# Tuning the pressure of CaS (rock salt) by biaxial strain in the plane normal to [111]

The aim here is to find the biaxial strain in the plane normal to [111] at which CaS (rock salt) has a pressure of -1.3 GPa, to within 0.1 GPa. The runs were done with PBEsol in the unnamed plane-wave code. Bear in mind that we can only look at -2.5, -2.08, -1.67, -1.25, -0.83, -0.42, +0.42, +1.25 and +2.08 %, since those are the settings for which runs can be done here.

The search begins at +2.08 %, which gives -1.5 GPa. The value so far is too low. Since stretching a crystal lowers the pressure in it, the next setting to try is +0.42 %, which gives -0.3 GPa. Since the runs at +0.42 % and +2.08 % bracket the target, we tried +1.25 %, which lies between them, and obtained -0.9 GPa. No setting reaches the target within the tolerance. The target of -1.3 GPa lies between the results for +1.25 % and +2.08 %, which are neighbours, but neither is close enough. The nearer one is +2.08 %, with -1.5 GPa. A straight line between the two results would hit the target at about +1.80 %.